Effect of biaxial strain in the (0001) plane on the in-plane stress of WMoSe2S2 (P-6m2)

Goal: find the biaxial strain in the (0001) plane at which WMoSe2S2 (P-6m2) has an in-plane stress of −3.099 GPa, within 0.300 GPa. We use PBEsol+D3(BJ)-ATM calculations in the unnamed plane-wave code. Values are available at -1, -0.5, +0.5 and +1 %. Other settings have no entries.

We start at −0.5 %. This gives −1.429 GPa. The value so far is too high. Since more stretching needs more tensile stress, the next run uses −1 %. It gives −2.926 GPa. The result is within the tolerance, so no further run is needed.